For CoNiCu (P3m1), I searched for the biaxial strain in the (10-10) plane that sets its strain normal to the plane to 0.63 %, within 0.10 %, using LDA in VASP. The settings available to me were limited to -1.5, -0.75, +0.75 and +1.5 %.

I started at −1.5 % and got 1.29 %. So far the value was too high. It is well established that a crystal that is stretched in a plane usually gets thinner across it, so the next setting to try was +0.75 %, and it gave −0.60 %. Fitting a straight line to the last two runs points to about −0.71 %. The nearest setting, −0.75 %, gives 0.63 %. This is within the tolerance, so the search is over.